# Target mean nearest-neighbour distance within crystals of space group R3m that contain arsenic

Candidates are calculated one after another until one has a mean nearest-neighbour distance of 2.164 Å, within 0.020 Å. The pool holds 8 crystals of space group R3m that contain arsenic. The method is r2SCAN+D3(BJ) in VASP.

The following table lists each candidate with its mean atomic mass.

```json
[
  {"candidate": "Sc4Sb3AsTe4Se8", "mean atomic mass (u)": 88},
  {"candidate": "AlIn4Sb2As3", "mean atomic mass (u)": 95},
  {"candidate": "GaBAs2", "mean atomic mass (u)": 58},
  {"candidate": "HgSbAs", "mean atomic mass (u)": 132},
  {"candidate": "SiPbAs2", "mean atomic mass (u)": 96},
  {"candidate": "GePbAs2", "mean atomic mass (u)": 107},
  {"candidate": "AlGa6As4N3", "mean atomic mass (u)": 56},
  {"candidate": "SnPbAs2", "mean atomic mass (u)": 119}
]
```

This search draws on earlier results for crystals of space group R3m that contain arsenic. In those, the mean nearest-neighbour distance was mostly larger when the mean atomic mass was higher. The next candidate is chosen accordingly.

Candidate one is HgSbAs. The calculated value is 2.905 Å. The value is too high. The search moves to a lower mean atomic mass. For AlGa6As4N3, with 56 u, the result is 2.152 Å. This is the crystal sought. The search stops after two runs.